Zr4CN3 (Pm-3m): choosing the biaxial strain in the (001) plane to obtain a given strain normal to the plane

To find the biaxial strain in the (001) plane that brings the strain normal to the plane of Zr4CN3 (Pm-3m) to 0.97 % within 0.09 %, a series of PBEsol calculations was run in VASP. Calculations are, however, available only at -2.4, -1.2, +1.2 and +2.4 %, so the answer must be drawn from these settings alone.

The calculation at +2.4 % returns −0.83 %.

−1.2 % is the setting taken next. The reasoning is straightforward: the value is at present too low, and a crystal that is stretched in a plane usually gets thinner across it. At −1.2 % the calculation gives 0.44 %.

On a linear estimate, the target should be met at approximately −2.7 %. The closest setting on offer is −2.4 %, and there the result is 0.92 %.

The result lies within the tolerance, so no further runs are needed.